Targeting a given minimum direct gap within crystals that contain oxygen

The search covers 15 crystals that contain oxygen, looking for a minimum direct gap of 7.7 eV with a tolerance of 0.1 eV. Each candidate is calculated separately with HSE06+D3(BJ) in the unnamed code. The calculations rest on structures relaxed earlier with r2SCAN. Known values of mean atomic mass for the candidates are as follows.

| candidate | structure | mean atomic mass (u) |
|---|---|---|
| KScZr2O6 | Amm2 | 36 |
| Ta2O5 | Pmmn | 63 |
| KScTi2O6 | Amm2 | 28 |
| Nb2O5 | Pmmn | 38 |
| Mg4HfSnO8 | C2/m | 37 |
| SiO2 | P6_422 | 20 |
| VAg3O4 | I-42m | 55 |
| KScHf2O6 | Amm2 | 54 |
| Na3VO4 | I-42m | 23 |
| Ba2HfTiO6 | P4/mmm | 60 |
| VCu3O4 | I-42m | 38 |
| V2O5 | Pmmn | 26 |
| Ba2ZrTiO6 | P4/mmm | 51 |
| LaY3O6 | P3m1 | 50 |
| Lu4S5O | C2 | 88 |

For crystals that contain oxygen, earlier results link a higher mean atomic mass with a smaller minimum direct gap in most cases, which indicates where to look next. First, VAg3O4 is calculated, giving a minimum direct gap of 2.4 eV. The next candidate, SiO2, has a lower mean atomic mass of 20 u, chosen because the last result was too low. Its result is 7.7 eV. This is the crystal that matches 7.7 eV, found after two runs.